Which of these 16 crystals of space group C2 has a density of 7.597 g/cm³, give or take 0.200 g/cm³? We go through them one by one, computing the density with PBE in CP2K 2026.2. Here is the mean atomic mass for each candidate, known before we start:

<table>
<tr><th>candidate</th><th>mean atomic mass (u)</th></tr>
<tr><td>Au2AsPO8</td><td>52.3</td></tr>
<tr><td>HfNiSi2Ge2</td><td>73.1</td></tr>
<tr><td>Ti3Pb3S2O2</td><td>86.1</td></tr>
<tr><td>Ti3Ge3S2O2</td><td>45.8</td></tr>
<tr><td>Ti3Si3S2O2</td><td>32.4</td></tr>
<tr><td>ScInCu2W4O16</td><td>53.3</td></tr>
<tr><td>Al3Mo3SiGe2</td><td>60.2</td></tr>
<tr><td>Sc2B2S5O</td><td>28.8</td></tr>
<tr><td>TaNbP2</td><td>84.0</td></tr>
<tr><td>LuYMg</td><td>96.1</td></tr>
<tr><td>Ti2VCN2</td><td>31.1</td></tr>
<tr><td>Si3TeO8</td><td>28.3</td></tr>
<tr><td>Ti3Sn3S2O2</td><td>59.6</td></tr>
<tr><td>W2MoSi3Ge3</td><td>85.1</td></tr>
<tr><td>Ti4Al3Si4Ge</td><td>38.1</td></tr>
<tr><td>HfTiZn2Cu4Se8</td><td>77.7</td></tr>
</table>

Among earlier results for crystals of space group C2, those with a higher mean atomic mass mostly have a higher density, so that is what guides the choice here. First up is Al3Mo3SiGe2, which gives 6.675 g/cm³. We're below the target, so we pick HfNiSi2Ge2, whose mean atomic mass of 73.1 u is higher. That gives 7.575 g/cm³. That settles it: this crystal is the one we were looking for.